At which share of Mn replaced by Cr does the lattice parameter a of Mn2Ga (I4/mmm) come to 2.9473 Å, within 0.0080 Å? Calculations with r2SCAN in VASP are used to answer this. Calculations are available only at the following settings: 0, 25, 50, 75 and 100 %.

At 50 %, the first run yields 2.8650 Å. The result falls short of the target. To establish the direction, a second run is made at 25 %. It gives 2.8316 Å. The step went the wrong way, so the search turns to 100 %, on the opposite side. The result is 2.9425 Å. The deviation from the target is within the tolerance. The search therefore ends.